The task is to find the pressure at which Fe2As (P4/nmm) has a volume per atom of 12.25 Å³. A deviation of 0.01 Å³ is allowed. Each run uses PBEsol in the unnamed code. The calculations can be done only at 0, 0.3, 0.7, 1.5, 5 and 7.5 GPa.

The first setting tried is 1.5 GPa. It yields 12.11 Å³. Our value is too low. It is known that pressure lowers the volume per atom. This points to 0.3 GPa as the next setting. With 0.3 GPa, the value is 12.22 Å³.

A straight line through the last two runs reaches the target at about −0.03 GPa. The nearest available setting is 0 GPa. It gives 12.25 Å³. The tolerance is met. The search took three runs in total.